A Debye temperature of 389 K, within 10 K, is the target. The 14 candidates are crystals of 5 elements, and each is calculated individually with PET-OMAD-S in UPET.

Each candidate's mean atomic mass is already available. The values are given below.

| candidate | mean atomic mass (u) |
|---|---|
| Al4Ga3InAs2P6 (Cm) | 48.0 |
| BaSr2Al3Ge3H3 (R3) | 51.2 |
| Cd2Cu4Sn2Te7S (Cm) | 102.6 |
| Zn2Cd4Te4SeS (C2) | 100.2 |
| AlGa2In3AsP5 (P1) | 61.7 |
| Al3Ga2InAs3P3 (P1) | 54.4 |
| Ta4Nb2AsPC4 (Cm) | 88.6 |
| ZnCuAgSiS4 (I-4) | 49.1 |
| HfSi3GeSnN8 (Pm) | 40.4 |
| ScAlGaBP4 (Pm) | 34.5 |
| ZrHfSi2SeS (Imm2) | 72.8 |
| Zn2Cd2TeSeS2 (Fmm2) | 78.3 |
| Al5GaInAs6P (Cm) | 57.1 |
| LiZnPTe3Se (P1) | 80.7 |

Earlier results for crystals of 5 elements point to a relation between mean atomic mass and Debye temperature. A higher mean atomic mass mostly comes with a lower Debye temperature. The search is guided by this relation. The first calculation is for HfSi3GeSnN8. It yields a Debye temperature of 433 K. Since the result is too high, BaSr2Al3Ge3H3 is chosen next for its higher mean atomic mass of 51.2 u. It yields 351 K. A straight line through the last two points indicates a mean atomic mass of about 46.2 u, and Al4Ga3InAs2P6, whose mean atomic mass of 48.0 u is the nearest among the rest, returns 384 K. The target was 389 K, and this result lies within the tolerance. This crystal is therefore the one that was sought.